# Cs4Sb3P3 (Cm): locating a target density as a function of share of P replaced by As

The share of P replaced by As at which the density of Cs4Sb3P3 (Cm) reaches 3.81 g/cm³, within 0.02 g/cm³, is determined from PBE calculations performed with VASP 6.6.1. Runs could be performed at 0, 33.3, 66.7 and 100 % only.

The first run, at 0 %, gives 3.59 g/cm³. The value from the first run at an extreme setting was found to be too low, which left settings on one side only. 66.7 % was taken next and gave 3.82 g/cm³.

The tolerance is therefore satisfied, and the search was completed after two runs. The setting corresponding to exactly 3.81 g/cm³ is estimated by interpolation at roughly 63.8 %.